The question here is which strain along [001] under uniaxial stress brings the band gap of Mg3N2O8 (P2_1/c) to 4.963 eV within 0.005 eV, and we address it with PBE+D3 in CP2K 2026.2. The crystal structures used here had been relaxed beforehand with a different method, PBE. Runs were possible at -2, -1, 0, +1 and +2 % and at no other settings, which limits the question to these points.

Starting at +2 %, the calculation returns 4.902 eV. With the first run at a limit of the range and its value too low, the search could move in one direction only. It turned next to 0 %, and the result was 4.965 eV. That is close enough to the target of 4.963 eV, and the search is complete after two runs. By interpolation between the runs, the setting for exactly 4.963 eV is about +0.06 %.